For ZrO2 (P2_1/c), the lattice parameter b is to be brought to 5.202 Å, within 0.003 Å, by varying the share of Zr replaced by Hf. Calculations with PBEsol in VASP supply the values. The accessible settings are limited to 0, 25, 50, 75 and 100 %.

A first calculation at 0 % yields 5.215 Å. A value too high at the extreme setting leaves settings on one side only. Of these, 50 % comes next. Its result is 5.186 Å. By a linear estimate from the two most recent runs, the target lies at about 22 %. At 25 %, the nearest available setting, the result is 5.201 Å. The search ends here, after three runs. The result is within the tolerance.